# Adjusting the pressure to set the entropy at 298 K of Re (hcp)

We sought the pressure at which Re (hcp) had an entropy at 298 K of 36.29 J/(K·mol of atoms), within 0.05 J/(K·mol of atoms), and answered the question with PBEsol in VASP. No settings other than 0, 2, 4 and 8 GPa could be used for the runs.

The search began at 0 GPa, where the value came out at 36.55 J/(K·mol of atoms). The first run used the extreme setting at one end of the available range, and its value was already too high. Only settings on one side of it could therefore bring the value down, and the next run used 4 GPa, which gave 35.99 J/(K·mol of atoms). By a linear estimate through the last two points, the target lay at about 1.9 GPa. At 2 GPa, the nearest setting that could be used, the result was 36.27 J/(K·mol of atoms). This lay within the tolerance of the target, and the search ended there after three runs.

All calculations mentioned in this section appear below, listed in the sequence in which they were run.

| pressure (GPa) | entropy at 298 K (J/(K·mol of atoms)) |
|---|---|
| 0 | 36.55 |
| 4 | 35.99 |
| 2 | 36.27 |